We want to find the share of W replaced by Mo at which W2SeS3 (single layer) has a formation energy of -0.8491 eV/atom, within 0.0030 eV/atom. To find it, we use calculations with PBE, carried out in CP2K 2026.2. Calculations are available only at the following settings: 0, 25, 50, 75 and 100 %.

The first run, at 0 %, gives -0.7982 eV/atom. Since the first run already sat at one end of the range of settings and its value was too high, the remaining candidates all lie on one side of it. Of these, 25 % comes next, and it gives -0.8192 eV/atom. From a straight line through the two most recent results, the target lies at about 61 %. So the next run is at 50 %, the nearest available setting. It gives -0.8305 eV/atom. If we draw a straight line through the last two results, it meets the target near 91 %. We run at 100 %, the closest setting available, and obtain -0.8565 eV/atom. A straight line through the last two runs reaches the target at about 86 %. The nearest available setting is 75 %, which gives -0.8485 eV/atom. With this, the target of -0.8491 eV/atom is met within the tolerance, and the search is complete.